Finding a crystal with a chosen mean nearest-neighbour distance among crystals that contain manganese

Among 13 crystals that contain manganese, we look for a mean nearest-neighbour distance of 2.4625 Å, within 0.0200 Å. The mean nearest-neighbour distance of each candidate is calculated in turn, with PBE in VASP. For every candidate we already know the mean atomic mass, as the following table shows.

| candidate | structure | mean atomic mass (u) |
|---|---|---|
| MnAl4Pt | I4/mmm | 59.66 |
| MnFe2Co | Pmmm | 56.39 |
| MnZnBe4 | F-43m | 26.06 |
| EuMnO2 | R-3m | 59.72 |
| MnGaCu2Se4 | I-4 | 70.95 |
| Na2Mn2SbAs | P4mm | 58.76 |
| MnSiCO | Cm | 27.76 |
| NbMn2AlS6 | R3 | 42.21 |
| MnCoNiSn | F-43m | 72.82 |
| Mn3Ni | Cu3Au type | 55.88 |
| Mn4CoNi2Pt | P4mm | 73.89 |
| MnAuSb | half-Heusler | 124.56 |
| MnSnN2 | C2/m | 50.42 |

Earlier results for crystals that contain manganese suggest a trend: a higher mean atomic mass usually comes with a larger mean nearest-neighbour distance. The choice of candidates follows this trend.

1. We begin with MnCoNiSn, which gives 2.6158 Å.
2. Too high. We therefore choose MnFe2Co, with a lower mean atomic mass of 56.39 u, and obtain 2.4516 Å.

So this crystal fits the target within the tolerance, and we stop here.